## Crystals that contain boron: screening by band gap

Which of 12 crystals that contain boron has a band gap of 1.9 eV, within 0.1 eV? To answer this, the band gap is computed for each candidate in turn, with r2SCAN+D3(BJ) in VASP 6.6.1. The formation energy of each candidate, known from earlier calculations, is listed in the following table.

| candidate | structure | formation energy (eV/atom) |
|---|---|---|
| AlGa2BP4 | Pmm2 | 0.113 |
| AlB5P3N3 | P3m1 | -0.339 |
| ScB7N8 | Imm2 | -0.820 |
| GaB3PN3 | Pmm2 | -0.457 |
| GaBN2 | P-6m2 | 0.012 |
| InB5P2N4 | Amm2 | 0.050 |
| GaB3N4 | C2/m | -0.821 |
| ScB5N6 | P-62m | -1.128 |
| InBP2 | P-4m2 | -0.028 |
| AlGa2B3N6 | P3m1 | -0.385 |
| AlB7N8 | Imm2 | -1.149 |
| Al4B4AsN7 | Pmm2 | -0.686 |

For crystals that contain boron, a higher formation energy has in earlier results usually been accompanied by a smaller band gap. The next candidate was selected accordingly.

The first calculation, for InBP2, yields a band gap of 0.4 eV. This result is too low, so a crystal with a lower formation energy is taken next: Al4B4AsN7, with -0.686 eV/atom. It gives 1.6 eV. By a straight line through the last two points, the target corresponds to a formation energy of about -0.850 eV/atom. GaB3N4, with -0.821 eV/atom, is the closest of the remaining crystals and gives 1.9 eV. This crystal is therefore the one sought.